# Finding the biaxial strain in the (100) plane at which AlGaO3 (Cm) reaches a given mean nearest-neighbour distance

Consider AlGaO3 (Cm). Calculations with PBEsol in VASP are used to find the biaxial strain in the (100) plane at which its mean nearest-neighbour distance equals 1.835 Å, to within 0.001 Å. Only the settings -0.75, 0, +0.75 and +1.5 % are open to calculation, so the search proceeds over this list alone.

The first run, at 0 %, gives 1.827 Å.

At this stage the value is too low. It is known that stretching a crystal usually moves its atoms apart, and so the setting +1.5 % should bring the value closer to the target. The run gives 1.835 Å.

That is close enough to 1.835 Å to meet the tolerance, and the search is therefore finished.